Choosing among crystals of space group Imm2 by their formation energies

We search 14 crystals of space group Imm2 for a formation energy of −0.6223 eV/atom, allowing 0.0500 eV/atom. The candidates are calculated one after another with PBEsol, using Quantum ESPRESSO 7.5. From earlier calculations we know the volume per atom of each candidate. These values are collected below.

| candidate | volume per atom (Å³) |
|---|---|
| Sc2Al2InN5 | 10.350 |
| Al2InP3 | 21.927 |
| In5P3N2 | 20.882 |
| Cd3SeS2 | 25.900 |
| GaIn2AsP2 | 24.363 |
| V4Ni4N | 11.008 |
| ZrVN2 | 10.339 |
| NbMo | 16.264 |
| TaVN2 | 9.577 |
| Cd3Te2Se | 32.222 |
| AlGaBP3 | 17.096 |
| Pt7Si4 | 14.467 |
| TaNb5N6 | 10.639 |
| CaMgCuO3 | 11.107 |

For crystals of space group Imm2, earlier results show that volume per atom and formation energy mostly rise together: a larger volume per atom usually means a higher formation energy. The choice follows from this. For the first candidate, Sc2Al2InN5, the calculation gives −1.2516 eV/atom. This is too low, so the next candidate should have a larger volume per atom: AlGaBP3, with 17.096 Å³. It gives −0.2672 eV/atom. A linear estimate based on the last two results points to a volume per atom of about 14.663 Å³. We take Pt7Si4, whose volume per atom of 14.467 Å³ is closest among those left, and get −0.5869 eV/atom. Since this result lies within the tolerance, this crystal is the one sought.